In3SbP2 (I-4m2): setting the mean nearest-neighbour distance by changing the biaxial strain in the (110) plane

This search looks for the biaxial strain in the (110) plane at which the mean nearest-neighbour distance of In3SbP2 (I-4m2) comes to 2.6172 Å, within 0.0008 Å. Each run uses r2SCAN in the unnamed code. Only the values -1.5, -1, -0.5 and 0 % can be sampled in the calculations.

The starting point is 0 %. It gives 2.6227 Å. The last value was too high. It is known that stretching a crystal usually moves its atoms apart. This points to −0.5 % as the next setting. The run gave 2.6187 Å.

The step went the right way. Going further, to −1 %, gives 2.6147 Å. The results for −1 % and −0.5 % lie on either side of the target of 2.6172 Å. These settings are neighbours. Neither is within the tolerance, so no setting fits. The nearest result is 2.6187 Å, from −0.5 %. Between the two, a straight line reaches the target at about −0.69 %.